The task is to find which of 13 crystals that contain sulfur has a minimum direct gap of 2.1 eV, to within 0.1 eV. The minimum direct gap is calculated for one candidate at a time with HSE06 in VASP 6.6.1. The formation energy of each candidate is known from earlier calculations and is listed below.

```
candidate     structure  formation energy (eV/atom)
YCuS2              R-3m                       -1.56
Zn3Be2Se4S          R3m                       -0.85
AlAgS2            I-42d                       -0.89
Al4CSN2           I-42m                       -0.97
Cu2HgSiTe3S          Cm                       -0.29
Au2HgSiTe3S          Cm                       -0.16
CaS2               Immm                       -1.38
ZnCdCu4Sn2S8         C2                       -0.54
Zn3Hg2Se4S          R3m                       -0.62
Ag2HgSiTe3S          Cm                       -0.25
GaHgSbS             R3m                       -0.30
In2S3              R-3c                       -0.62
Ag2HgGeSe2S2       Fmm2                       -0.29
```

Earlier results for crystals that contain sulfur show that those with a higher formation energy mostly have a smaller minimum direct gap. This guides the choice of candidates.

We began with YCuS2, which gives 3.7 eV.

Being too high, this points towards a higher formation energy. The candidate Al4CSN2, with a formation energy of -0.97 eV/atom, gives 1.9 eV.

Next comes CaS2, chosen for its lower formation energy of -1.38 eV/atom because the last result was too low, and it yields 2.9 eV.

Outcome: no match found. The guiding rule, taken together with the results so far, places the formation energy of the required crystal between -1.38 eV/atom and -0.97 eV/atom. No untried candidate lies in that interval. Closest result recorded: Al4CSN2, with 1.9 eV.